Which of 9 crystals of two elements has a density of 5.10 g/cm³, within 0.40 g/cm³? The density was calculated for one candidate at a time with PBE in GPAW. Each candidate is listed below together with its known mean atomic mass.

```
candidate            mean atomic mass (u)
Au2S (Pn-3m)                       142.00
Mg7Ti (P-6m2)                       27.25
Ge3Sn (P-3m1)                       84.15
Si3Ge2 (Cm)                         45.90
ZnSe (wurtzite)                     72.18
Ge2Sn (Pnnm)                        87.99
CuAu (C2/m)                        130.26
PtMo3 (Pm-3n)                      120.73
LaNi2 (cubic Laves)                 85.43
```

Earlier results for crystals of two elements show that those with a higher mean atomic mass mostly have a higher density. This tendency guides the choice of the next candidate.

Starting with CuAu, the result is 14.08 g/cm³. The value lies above the target. Si3Ge2, whose mean atomic mass is lower at 45.90 u, is therefore calculated next and gives 3.50 g/cm³. Linear estimate from the last two points: target at a mean atomic mass of about 58.66 u. Closest remaining candidate: ZnSe, at 72.18 u. Result: 5.10 g/cm³. The result falls within the tolerance, so this crystal is the one that was looked for, and the search ends after three runs.